At which biaxial strain in the (100) plane does the volume per atom of HfTeSe (C2/m) equal 28.9 Å³, within 0.1 Å³? Calculations with r2SCAN+D3(BJ) in the unnamed code settle it. The search is limited to -1.5, -0.75, 0, +0.75 and +1.5 %. Runs cannot be made at any other setting.

A first calculation at -1.5 % gives 27.6 Å³. The value so far is too low. It is known that stretching a crystal usually gives it more volume. The next setting is therefore -0.75 %. It gives 28.0 Å³.

The last two runs suggest, on a straight line, a setting of about +0.94 %. The nearest available one is +0.75 %. At +0.75 %, the value is 28.6 Å³. A linear estimate from the last two runs points to about +1.50 %. The closest setting that can be used is +1.5 %. The result there is 28.9 Å³. The result meets the target of 28.9 Å³ within the tolerance. The search stops after four runs.